Target: volume per atom of 35.10 Å³ for SiTe2 (Ibam), within 0.10 Å³. Setting to vary: biaxial strain in the (001) plane. Calculations with rVV10 in the unnamed code. We can compute at -1.5, -0.75, 0, +0.75 and +1.5 % and at no other settings.

Run 1, at 0 %, gives 34.59 Å³. The result is too low. From physics, stretching a crystal usually gives it more volume. So the search goes to +0.75 %. It gives 35.08 Å³. This is within the tolerance of the target. The search ends.